# Search over number of layers for a set band gap in MoS2 (P6_3/mmc)

Aim: find the number of layers at which MoS2 (P6_3/mmc) has a band gap of 1.02 eV, within 0.04 eV. The runs use LDA (VWN) in FLEUR. Before these calculations, all structures were relaxed with rev-vdW-DF2. We can run at 1, 2, 3 and 5 layers and at no other settings.

A first calculation at 5 layers comes out at 0.94 eV. Value too low on the first run, at the limit of the range. With only one side left to try, 3 layers is the obvious next step. It returns 1.04 eV. Inside the tolerance, so no further runs are needed. Two runs in all.